Our aim was to locate the biaxial strain in the (010) plane at which Y2Sc3Al3N8 (Cm) has a volume per atom of 10.876 Å³, allowing a deviation of 0.020 Å³, and we did this through a series of PET-OMat-S+D3(BJ) calculations in UPET. Our runs are restricted to -2.4, -1.6, -0.8 and 0 %, which means any answer must come from among these points.

At -0.8 %, the first calculation returned 11.107 Å³. The value obtained so far was too high, and since stretching a crystal usually gives it more volume, the search moved to -2.4 %, which gave 10.866 Å³. The result matches the target of 10.876 Å³ within the tolerance, and with two runs made the search was finished. The runs suggest, by interpolation, that the precise value of 10.876 Å³ would be obtained at around -2.334 %.